Among 11 crystals of space group R3m, one with a band gap of 1.55 eV within 0.07 eV is sought. The calculations use LDA in Quantum ESPRESSO 7.5, one candidate at a time. The crystal structures used here had been relaxed beforehand with PBEsol.

The table gives the known mean atomic mass of every candidate.

| candidate | mean atomic mass (u) |
|---|---|
| ZnSnTeSe | 98 |
| Al5As3P2 | 42 |
| Ge2SiN4 | 33 |
| TiSi2N4 | 23 |
| Be4CdS5 | 31 |
| ScInCdO4 | 48 |
| Y2Sc2GaN5 | 41 |
| ZnSnN2 | 53 |
| Si3Ge4Sn2C | 62 |
| AlGa2In2Sb5 | 100 |
| In5As3P2 | 86 |

Guiding the choice is a rule from earlier results for crystals of space group R3m: as mean atomic mass rises, band gap mostly falls. A first calculation on ZnSnN2 yields 0.00 eV. The value lies below the target. A candidate with a lower mean atomic mass is needed. TiSi2N4, at 23 u, gives 1.54 eV. The search is complete after two runs, since this crystal meets the target.